The task is to find the biaxial strain in the (0001) plane that gives Cd4Te2SeS (R3m) a volume per atom of 32.253 Å³. The result may differ from the target by 0.080 Å³. Each run uses PET-OMat-S+D3(BJ) in UPET. Calculations are available only at 0, +1.5, +3 and +4.5 %.

The first setting tried is 0 %. The calculation gives 30.645 Å³. The last value was too low. It is known that stretching a crystal usually gives it more volume. We therefore try +1.5 %. With this setting the result is 31.172 Å³. By a linear estimate, the target lies at about +4.6 %. We take the nearest available setting, +4.5 %. The result is 32.218 Å³. The result falls inside the tolerance. The search is complete.